Picking a crystal by formation energy among crystals of space group P422

Which of 16 crystals of space group P422 has a formation energy of -2.417 eV/atom, within 0.100 eV/atom? The formation energy is calculated with MACE-MPA-0 in MACE 0.3.16, one candidate at a time. Before starting, look at the volume per atom of the candidates, which earlier calculations provide:

| candidate | volume per atom (Å³) |
|---|---|
| ZrHfNb2O8 | 11.269 |
| Ta8B3C | 13.590 |
| HfWTe8 | 30.069 |
| ZrHfGe2O8 | 10.571 |
| ZrWTe8 | 30.210 |
| TaNbTe8 | 29.667 |
| Mn2In8CuAu | 21.439 |
| Mn2ZnIn8Cu | 21.063 |
| Mn2In8CuAg | 21.499 |
| Nb8FeCoSi2 | 16.210 |
| HfNbGe2O8 | 10.255 |
| HfWS8 | 19.571 |
| HfWSe8 | 23.716 |
| TaNbS8 | 19.155 |
| TaNbSe8 | 23.072 |
| Mn2In8NiCu | 20.352 |

Among crystals of space group P422, earlier results show that a larger volume per atom mostly goes with a higher formation energy. We use this to choose the next candidate.

The first candidate is TaNbS8, with a formation energy of -0.547 eV/atom.

Too high. A smaller volume per atom is needed, so HfNbGe2O8 (10.255 Å³) is next, giving -2.453 eV/atom.

Since the result lies within the tolerance, the search is over and this crystal is the one sought.